# Determination of the biaxial strain in the (010) plane that yields a prescribed mean nearest-neighbour distance in W3MoSe8 (Imm2)

The biaxial strain in the (010) plane at which the mean nearest-neighbour distance of W3MoSe8 (Imm2) reaches 2.5385 Å, within 0.0010 Å, is sought here by calculations with PBE+D3(BJ) in VASP. The settings considered here are restricted to -1.6, -0.8, 0, +0.8 and +1.6 %.

An initial run is made at −0.8 % and results in 2.5287 Å.

It is known that stretching a crystal usually moves its atoms apart. With the current value too low, the calculation was therefore repeated at +0.8 %, which yielded 2.5384 Å. The target is thus reached within the tolerance, and the search was completed after two runs.